**A search among films with (100) faces for a chosen ionisation energy**

Calculations in VASP 6.6.1 with HSEsol give the ionisation energy of one candidate at a time. The search covers 14 films with (100) faces. The target is 6.60 eV, within 0.09 eV. All structures come from an earlier relaxation with r2SCAN. Below is the band gap of each candidate, taken from earlier calculations.

```
candidate,crystal structure,film,band gap (eV)
GaIn4As5(100),I-4,19.0 Å,1.2
ScIn2N3(100),Cmc2_1,16.0 Å,2.2
SrBiIO2(100),Cmcm,8.8 Å,1.9
Ag2HgSiTe4(100),I-42m,6.3 Å,1.6
HfSiSe(100),P4/nmm,7.2 Å,0.2
Al4InSb4P(100),I-4,14.4 Å,0.9
LaZnSbO(100),P4/nmm,8.4 Å,1.2
HfTiO4(100),I-4m2,7.8 Å,4.6
Sc2GeTe4(100),I-4m2,5.8 Å,1.4
AlIn2As3(100),I-4m2,4.2 Å,2.2
YSc2InN4(100),I4/mmm,11.6 Å,1.9
Sr2TiSnO6(100),I4/m,5.6 Å,4.5
GaIn2SbAs2(100),Imm2,8.6 Å,1.6
In3SbAsP(100),Imm2,8.9 Å,1.2
```

For films with (100) faces, earlier results help. When the band gap is larger, the ionisation energy is mostly higher as well. The choice follows this trend. Candidate one is ScIn2N3(100). Its calculated ionisation energy is 6.20 eV. The value is below the target. Next is Sr2TiSnO6(100), with a larger band gap of 4.5 eV. It gives 6.55 eV. The result matches 6.60 eV within the tolerance. The search among the crystals stops here.